## Determination of the biaxial strain in the (001) plane that gives WMo3 (P2/m) the required in-plane stress

The biaxial strain in the (001) plane is varied until the in-plane stress of WMo3 (P2/m) equals −6.73 GPa to within 1.00 GPa. Each run is a calculation with PBEsol in VASP. Calculations are available only at the following settings: -3, -1.5, +1.5 and +3 %.

A first calculation is carried out at +1.5 %. It gives 6.84 GPa. With the value too high, the relation that more stretching needs more tensile stress determines the side on which to continue. The run at −1.5 % returns −7.43 GPa. This value agrees with the target of −6.73 GPa within the tolerance, so no further run is required. From the runs on either side, the setting that gives exactly −6.73 GPa is estimated by interpolation to be about −1.35 %.